Which of 12 crystals of three elements has a minimum direct gap within 0.100 eV of 2.551 eV? Candidates are calculated one by one with optB88-vdW in VASP 6.6.1. For each candidate, the volume per atom from earlier calculations is given below.

```
candidate	structure	volume per atom (Å³)
SiGeO4	I-4	15.08
AlCuTe2	I-42d	28.03
LaAgO2	R-3m	19.52
Pb2SeS	P4/mmm	28.39
ZrSeO	P2_13	16.80
K2PtC2	P-3m1	23.61
Ga2TeSe	P-3m1	28.40
Bi2SO2	Pnnm	18.11
In2BP3	Imm2	20.61
ZrSeS	P3m1	24.31
MgSb2O6	C2/m	12.60
Pb2SeS	R-3m	28.19
```

The candidates are crystals of three elements. For such crystals of three elements, earlier results link a larger volume per atom with a smaller minimum direct gap in most cases. The choice relies on this link. The first candidate is K2PtC2, with a minimum direct gap of 1.020 eV. The result is too low, so the next candidate has a smaller volume per atom: ZrSeO, at 16.80 Å³. It gives 2.545 eV. At 2.545 eV, ZrSeO reaches the target. In total, two runs were needed.